The aim is to find, among 10 films with (010) faces, one with an electron affinity of 3.896 eV, to within 0.050 eV. Candidates are calculated one after another with MS2, using VASP 6.6.1. These values rest on structures relaxed earlier with PBE.

From previous calculations, the band gaps of the candidates are:

| candidate | crystal structure | film | band gap (eV) |
|---|---|---|---|
| SiGeO4(010) | P2_12_12 | 4.7 Å | 4.11 |
| Al2GaAs2P(010) | – | 12 Å, P at the surface | 1.33 |
| Al2GaAs3(010) | – | 12 Å, As at the surface | 1.32 |
| Ge2N2O(010) | Cmc2_1 | 11.7 Å | 1.95 |
| TeO2(010) | P2_12_12_1 | 10.2 Å | 3.03 |
| In3AsP2(010) | Imm2 | 6.4 Å | 0.62 |
| BiSeCl(010) | Pnma | 8.3 Å | 2.28 |
| Ge3TeSeS(010) | Cm | 10.0 Å | 0.75 |
| Si2N2O(010) | Cmc2_1 | 11.1 Å | 3.41 |
| AlGaIn2As4(010) | Cm | 8.4 Å | 1.34 |

For films with (010) faces, earlier results suggest that band gap and electron affinity move in opposite directions: a larger band gap usually means a smaller electron affinity. This is how the candidates are chosen.

For In3AsP2(010), the first candidate, the result is 4.558 eV. Since the value lies above the target, we take Ge2N2O(010), whose band gap is larger at 1.95 eV. Its result is 4.829 eV. Contrary to the rule of thumb, Ge2N2O(010) lands further from the target. The band gap is clearly not all that counts. We continue. Since the value lies above the target, we take SiGeO4(010), whose band gap is larger at 4.11 eV. Its result is 3.866 eV. The result is within the tolerance. This is the crystal we were searching for.